Screening of crystals of space group R-3m that contain silicon by maximum atomic spin moment

Which of 10 crystals of space group R-3m that contain silicon has a maximum atomic spin moment of 2.46 μB, within 0.08 μB? Candidates were calculated one at a time with PBEsol in VASP. The candidates, with their volume per atom from earlier calculations, were as follows.

| candidate | volume per atom (Å³) |
|---|---|
| Fe2Co4AgSi | 11.302 |
| Fe6SiPb | 12.142 |
| Mn2GaCo4Si | 10.940 |
| Fe3PtSiS2 | 13.569 |
| InFe2Co4Si | 11.723 |
| CoNiW2Si2 | 14.595 |
| InFe6Si | 11.791 |
| ZnFe2Co4Si | 10.835 |
| Co4SiGe | 12.286 |
| AlFe6Si | 10.934 |

Previous results for crystals of space group R-3m that contain silicon indicated that the maximum atomic spin moment mostly fell as the volume per atom rose, those with a larger volume per atom having a smaller maximum atomic spin moment. The search followed this.

1. The calculation for Fe2Co4AgSi, taken first, gave 2.65 μB.
2. The value was above the target. A larger volume per atom was needed, and InFe2Co4Si, at 11.723 Å³, gave 2.76 μB.
3. With InFe2Co4Si, the result moved away from the target despite its volume per atom. The rule of thumb did not hold here, and the search went on. Being too high, the result pointed to a larger volume per atom. Fe6SiPb (12.142 Å³) was calculated next and gave 2.46 μB.

This one fell within the tolerance and was taken as the result of the search for 2.46 μB.